This search covered 11 crystals of three elements and sought a minimum direct gap of 2.41 eV, within 0.20 eV. Each candidate was calculated individually with PBE+D3(BJ) using CP2K. The calculations were carried out on structures relaxed with PBEsol. The following table contains the mean atomic mass of all candidates, which was known in advance.

| candidate | mean atomic mass (u) |
|---|---|
| GeSnO4 (Cmmm) | 43 |
| In5As2P3 (I-4m2) | 82 |
| GeSnO4 (P-42_1m) | 43 |
| LiAgF4 (P2_1/c) | 32 |
| Al5As2P3 (Cm) | 38 |
| Mg2Sn3O8 (C2/m) | 41 |
| K2Si2O5 (I4_1/a) | 24 |
| AlGaS3 (R-3c) | 39 |
| LiGaS2 (P2_1) | 35 |
| MgCO3 (R-3c) | 17 |
| AlGa2As3 (P3m1) | 65 |

For crystals of three elements, earlier results indicated that the minimum direct gap was mostly smaller when the mean atomic mass was higher. The choice of candidates followed this trend.

For GeSnO4 (P-42_1m), calculated first, the minimum direct gap came out as 0.96 eV.

To raise the result, we selected K2Si2O5, whose mean atomic mass of 24 u was lower, and obtained 4.54 eV.

A straight line through the last two results placed the target at a mean atomic mass of about 35 u. Of the remaining candidates, LiGaS2 came closest, with 35 u, and gave 2.39 eV.

This crystal was therefore identified as the one sought, and the search ended after three runs.